Problem: which of 8 sheets that contain tin has a work function of 5.863 eV, within 0.030 eV? The work function is calculated for one candidate at a time with WC in SIESTA. Here are the candidates together with their mean nearest-neighbour distance, taken from earlier calculations.

\begin{tabular}{lr}
\hline
candidate & mean nearest-neighbour distance (Å) \\
\hline
TiSnSe4 & 2.6052 \\
ZrSnTe4 & 2.9079 \\
ZrSnSe4 & 2.7082 \\
NbSnS4 & 2.5060 \\
V2SnS6 & 2.4108 \\
GeSnTe4 & 2.8687 \\
PtSnTe4 & 2.7558 \\
ZrHfSn2Te8 & 2.8956 \\
\hline
\end{tabular}

To guide the choice, we use a trend from earlier results for sheets that contain tin: those with a larger mean nearest-neighbour distance mostly have a smaller work function.

For GeSnTe4, the first candidate, the result is 5.125 eV.

As the value falls short of the target, the next candidate should have a smaller mean nearest-neighbour distance. This is TiSnSe4, at 2.6052 Å, which gives 5.866 eV.

This is the crystal we were looking for, so the search ends.